Using r2SCAN in VASP 6.6.1, I searched for the thickness of a film with (001) faces that brings the minimum direct gap of AlAs (Pa-3) to 2.34 eV, within 0.04 eV. The available settings are 3.5, 7, 10.4 and 13.9 Å. No runs are possible between or beyond these values.

At 3.5 Å, the first run gave 2.46 eV. My first run used a setting at one end of the available range, and its value was already too high. That left only the settings on one side, so I ran 10.4 Å next, which gave 1.87 eV.

Since the target falls between the runs at 3.5 Å and 10.4 Å, I chose 7 Å, between the two. It gave 2.37 eV. Since this lies within the tolerance, no further runs were needed. The search took three runs in total.